Using WC in GPAW, we searched among 12 crystals of two elements for one whose mean nearest-neighbour distance is 2.88 Å, allowing a deviation of 0.02 Å, and calculated the candidates one by one. We started from the known mean atomic mass of all candidates, given in the table below.

```
candidate,mean atomic mass (u)
BP (wurtzite),20.89
GaAu3 (Cu3Au type),165.16
ZrRh (CsCl type),97.07
GaIr (CsCl type),130.97
MnAg3 (Cu3Au type),94.64
TaNi2 (I4/mmm),99.45
NiCu (R-3m),61.12
TiIr3 (Cu3Au type),156.13
CoSi (P2_13),43.51
CoW (CsCl type),121.39
GaSb (wurtzite),95.74
CuPt (R-3m),129.31
```

Earlier results for crystals of two elements show that those with a higher mean atomic mass mostly also have a larger mean nearest-neighbour distance, and this was used to guide the choice of candidates.

Our starting point was CoSi, for which the calculation gave 2.31 Å.

With the value below the target, we moved to GaIr, whose mean atomic mass of 130.97 u is higher, and found 2.63 Å.

Since the value lay below the target, the next candidate was GaAu3, which has a higher mean atomic mass of 165.16 u, and its calculation returned 2.89 Å.

This is the crystal that was sought, so the search ended here after three runs.